For Ta2AsP (Imm2), we look for the share of Ta replaced by Hf that gives a lattice parameter b of 3.4179 Å, accepting a deviation of 0.0020 Å. The runs are done with the unnamed code at the PBE level. For this question, only the settings 0, 5.56, 10 and 25 % are open to us in the runs.

We start at 5.56 % and obtain 3.4237 Å.

This is too high, and one point alone does not tell us which way to move. The second run, at 0 %, gives 3.4178 Å.

That is close enough to the target, and no further run is needed.